Matching a wanted maximum zone-centre phonon frequency without LO shift among crystals that contain phosphorus

We have 12 crystals that contain phosphorus and want one with a maximum zone-centre phonon frequency without LO shift of 450.7 cm⁻¹, give or take 10.0 cm⁻¹. Each candidate gets its own PET-OMat-S calculation in UPET.

Each candidate's bulk modulus comes from earlier calculations and appears in the table below.

| candidate | structure | bulk modulus (GPa) |
|---|---|---|
| Al4GaAsP4 | Cm | 77.87 |
| Ni2PCl | P-4m2 | 78.09 |
| GaB4P5 | Cm | 128.30 |
| Ta2ReMoP4 | P3m1 | 210.48 |
| TaNbMoP3 | Amm2 | 195.48 |
| Ba2Pd4Sb3P | P4mm | 49.46 |
| Al3GaB2P6 | P31m | 96.41 |
| TaWMo2P4 | Amm2 | 208.08 |
| FeMoBiP | Pm | 98.40 |
| TaVP2 | P4/mmm | 167.13 |
| In3SbP2 | P3m1 | 45.96 |
| Ga2TlP3 | I-4m2 | 61.80 |

For crystals that contain phosphorus, earlier results link the two properties: where the bulk modulus is higher, the maximum zone-centre phonon frequency without LO shift is mostly higher too. That pattern steers the search.

The first candidate is Ga2TlP3, and its maximum zone-centre phonon frequency without LO shift comes out at 336.4 cm⁻¹. Since the value lies below the target, we choose FeMoBiP for its higher bulk modulus, 98.40 GPa. Its result is 377.3 cm⁻¹. A linear estimate places the target at a bulk modulus of about 164.08 GPa. The candidate nearest to that is TaVP2, at 167.13 GPa, and it gives 344.7 cm⁻¹. Against expectation, TaVP2 takes the result further from the target. The bulk modulus clearly does not settle everything, and the search goes on. Since the value lies below the target, we choose Ta2ReMoP4 for its higher bulk modulus, 210.48 GPa. Its result is 450.7 cm⁻¹. This crystal fits the target, and the search finishes after four runs.